The task here is to find the share of Ni replaced by Pt at which LaNi5 (P6/mmm) has a mean nearest-neighbour distance of 2.7516 Å, allowing 0.0200 Å either way. The calculations use PBE in VASP. I can only run the calculation at the following settings: 0, 20, 60, 80 and 100 %.

I begin at 100 %, which gives 2.7898 Å. My first run used a setting at the end of the range, and its value came out too high. Only settings on one side remain, so I try 80 % next, which gives 2.6974 Å. The search ends without a match. 80 % and 100 % are neighbouring settings whose results bracket 2.7516 Å, yet both miss the tolerance. I report 100 % as the closest, at 2.7898 Å, and a linear interpolation puts the target near 92 %.